### Which strain along [110] under uniaxial stress gives the wanted density for WO3 (P4/nmm)

The task is to find the strain along [110] under uniaxial stress at which the density of WO3 (P4/nmm) reaches 6.75 g/cm³, within 0.01 g/cm³. Calculations with PBE in CP2K answer it. Only 0, +1, +2 and +3 % can be used. Other settings are not available for runs.

The search starts at 0 %. The result is 6.83 g/cm³.

The value so far is too high. It is known that stretching a crystal usually lowers its density. The next setting is therefore +2 %. It gives 6.75 g/cm³.

That is close enough to 6.75 g/cm³. No further runs are needed.